The aim is to locate the pressure for which the lattice parameter c of HgI (I4/mmm) comes to 11.726 Å within 0.002 Å, using r2SCAN+D3(BJ) in VASP 6.6.1. The calculations can only be done at 0, 0.5, 1 and 2 GPa, not at values in between.

The search begins at 0.5 GPa, which gives 11.759 Å.
At this point the result is too high. We know that pressure usually shortens the lattice parameters, so the search moves to 1 GPa, and that run gives 11.747 Å.
From a straight line through the last two runs, the target should be met at around 1.87 GPa. The closest setting is 2 GPa, and it gives 11.726 Å.
That meets the target within the tolerance, so we can stop here.

Putting the runs together in the order they were made gives the following table.

```
pressure (GPa)   c (Å)
0.5             11.759
1               11.747
2               11.726
```